For Si2GeSnO8 (Cmmm), the question is which pressure yields a band gap of 2.922 eV, within 0.040 eV. The answer is sought through PBEsol calculations performed with CP2K. Only the settings 0, 5, 10, 15 and 20 GPa are accessible to the calculations.

The first run, at 0 GPa, gives 2.317 eV. An extreme setting was used for the first run, and the resulting value fell short of the target. The remaining settings all lie on one side of it. Of these, 10 GPa came next and gave 2.795 eV. From the last two runs, a linear estimate puts the target at approximately 12.7 GPa. The nearest setting that can be used is 15 GPa, which gives 3.017 eV. The results for the adjacent settings 10 GPa and 15 GPa enclose the target of 2.922 eV, yet both lie outside the tolerance. The search thus ends without a match. The better of the two is 15 GPa, at 3.017 eV. Linear interpolation between the results indicates a crossing at about 12.9 GPa.